The task is to find, among 12 crystals that contain silver, a crystal with a minimum optical phonon frequency of 67 cm⁻¹, give or take 1 cm⁻¹. We compute the candidates one by one with PET-OMat-S in UPET 0.3.1. For each candidate, the bulk modulus is known from earlier calculations:

```
candidate          bulk modulus (GPa)
Cu3Ag2BrCl4 (R3m)                39.5
CuAg2Sn (P3m1)                   75.5
In8Co2AgAu (P422)                64.7
Ag3Pt (Pnnm)                    119.1
ZnAgPt2 (P4/mmm)                159.8
AgPd3Sn (R3m)                   100.3
InCuAg4Sn2 (Pm)                  62.2
FeAg3 (Pmm2)                     97.4
CoCu2Ag3 (P4mm)                 112.6
NiCuAgSn (Pmn2_1)               110.9
NiCuAgSn (Pmmm)                 112.8
AlGaAg (R-3m)                    59.3
```

We use a trend from earlier results for crystals that contain silver: where the bulk modulus is higher, the minimum optical phonon frequency is mostly higher.

1. We calculate CuAg2Sn first and get 45 cm⁻¹.
2. Too low. Next is Ag3Pt, whose bulk modulus is higher, at 119.1 GPa. The result is 46 cm⁻¹.
3. The value is below the target. We move to a higher bulk modulus and try ZnAgPt2 (159.8 GPa), which gives 68 cm⁻¹.

This crystal fits, and the search is done after three runs.